The question was at which biaxial strain in the (001) plane the band gap of CaSO4 (Cmcm) would reach 6.350 eV, within 0.008 eV. Calculations with AM05 in Quantum ESPRESSO 7.5 were used to answer it. All structures used here had first been relaxed with PBEsol. No settings other than -2.4, -1.6, -0.8 and 0 % could be used for the runs.

Starting at 0 %, the calculation gave 6.203 eV. The opening run sat at the limit of the available settings and fell short of the target. With every remaining setting lying on one side, -0.8 % followed and gave 6.256 eV.

A straight line through the last two runs reached the target at about -2.22 %. The nearest available setting was -2.4 %, which gave 6.355 eV. Since the value was within the tolerance, the search concluded, having required three runs in all.

For reference, every run of this search is collected below in chronological order.

```
strain (%)  band gap (eV)
0                   6.203
-0.8                6.256
-2.4                6.355
```